Finding the pressure that sets the mean nearest-neighbour distance of ZnF2 (rutile)

We look for the pressure at which ZnF2 (rutile) has a mean nearest-neighbour distance of 2.0473 Å. A deviation of up to 0.0080 Å is accepted. Each run is a PBE calculation with GPAW. Runs are only possible at 0, 4, 8 and 16 GPa.

At 0 GPa, the first calculation gives 2.0644 Å. The last result is too high. The relevant physics is that pressure usually brings the atoms closer together. 4 GPa lies on the side this suggests. Its result is 2.0259 Å. No setting reaches the target of 2.0473 Å. The results for 0 GPa and 4 GPa lie on either side of it. Neither is within the tolerance. The closest is 0 GPa, with 2.0644 Å. A straight line between the two results reaches the target at about 1.8 GPa.